### Crystals with the Heusler structure that contain molybdenum screened for a target lattice parameter a

Here the question is which of 10 crystals with the Heusler structure that contain molybdenum reaches a lattice parameter a of 6.14 Å within 0.02 Å, answered by calculating one candidate at a time with r2SCAN in the unnamed plane-wave code. Below, the candidates are listed together with their mean atomic mass, which is known beforehand.

| candidate | mean atomic mass (u) |
|---|---|
| V2FeMo | 63.4 |
| LiTa2Mo | 116.2 |
| Ta2CdMo | 142.6 |
| Ta2ZnMo | 130.8 |
| TaWMo2 | 139.2 |
| Ti2NiMo | 62.6 |
| TiTaMo2 | 105.2 |
| ZrNbMo2 | 94.0 |
| Ta2GaMo | 131.9 |
| NbAlMo2 | 77.9 |

Earlier results for crystals with the Heusler structure that contain molybdenum show that those with a higher mean atomic mass mostly have a larger lattice parameter a. This trend guided the choice of candidates. First in line is LiTa2Mo, yielding 6.38 Å. Too high. A crystal with a lower mean atomic mass is chosen, NbAlMo2 (77.9 u), and gives 6.34 Å. The value lies above the target. The search therefore moves to Ti2NiMo, whose mean atomic mass of 62.6 u is lower, and obtains 6.13 Å. Hence this crystal is the one being looked for, and no further candidates need to be examined.